Matching a wanted electron affinity within a set of sheets that contain chlorine

The target is an electron affinity of 2.6 eV, within 0.1 eV. There are 10 sheets that contain chlorine to choose from. Each is calculated in turn with PW91 in GPAW 26.7.0. The mean nearest-neighbour distance of every candidate is known from earlier calculations. We list them below.

\begin{tabular}{lr}
\hline
candidate & mean nearest-neighbour distance (Å) \\
\hline
Mg3Br5Cl & 2.6261 \\
YCl3 & 2.6511 \\
CaCdCl4 & 2.6856 \\
MgCdCl4 & 2.5574 \\
ZnCdCl4 & 2.5219 \\
Mg3Br4Cl2 & 2.6014 \\
MgCl2 & 2.5216 \\
BiCl3 & 2.7511 \\
Mg3BrCl5 & 2.5388 \\
InCl3 & 2.5578 \\
\hline
\end{tabular}

Among sheets that contain chlorine, a larger mean nearest-neighbour distance mostly goes with a larger electron affinity. This follows from earlier results and guides the search.

1. First, BiCl3 is calculated. The result is 4.5 eV.
2. This is too high, so the next candidate has a smaller mean nearest-neighbour distance: Mg3Br4Cl2, with 2.6014 Å. It gives 2.6 eV.

The result is close enough to the target of 2.6 eV. This crystal is the answer, found after two runs.